**Finding the share of O replaced by F that gives Ta3VO10 (Pm) a chosen gap between filled and empty levels**

In this part I wanted to find out at which share of O replaced by F the gap between filled and empty levels of Ta3VO10 (Pm) reaches 0.080 eV, within 0.050 eV. To answer this I ran calculations with PBEsol+U in SIESTA. For the geometry of each crystal I used structures relaxed earlier with PBEsol. My calculations are limited to the settings 0, 2.5, 5 and 10 %.

I began with a run at 10 %, which gave 0.000 eV. I began with the extreme setting, but the value it gave was too low. All remaining settings lay on one side of it. With 5 % I obtained 0.113 eV. The result is within the tolerance, which ended the search after two runs.